# Finding a crystal with the wanted band gap among crystals that contain barium

Goal: find which of 13 crystals that contain barium comes to a band gap of 2.177 eV, within 0.200 eV. I ran r2SCAN+D3(BJ) in VASP, one candidate after another.

For each candidate, the formation energy from earlier calculations is as follows.

```
candidate     structure  formation energy (eV/atom)
BaSrTl4O4          P2/m                      −1.624
BaPbO2           Pmc2_1                      −2.125
BaSnF4           P4/nmm                      −3.385
BaMg2Bi2          P-3m1                      −0.772
Ba3PbO4            Amm2                      −2.507
Ba2Si      antifluorite                      −0.387
BaPbF4           P4/nmm                      −3.381
Ba4SnPbO8          Cmmm                      −2.513
BaAuSi2Ge          I4mm                      −0.418
BaAl2AuGe          I4mm                      −0.612
BaIn2AuGe          I4mm                      −0.608
Ba4TeS3           Pm-3m                      −2.332
Ba3BiN         P6_3/mmc                      −1.105
```

Among crystals that contain barium, a higher formation energy has mostly gone with a smaller band gap in earlier results, so I let that guide which candidate to try.

I started with BaPbO2, which gives 1.962 eV.

To bring the value up I chose Ba4TeS3, with a lower formation energy (−2.332 eV/atom). It gives 2.299 eV.

This crystal fits the target within the tolerance, and I stopped the search after two runs.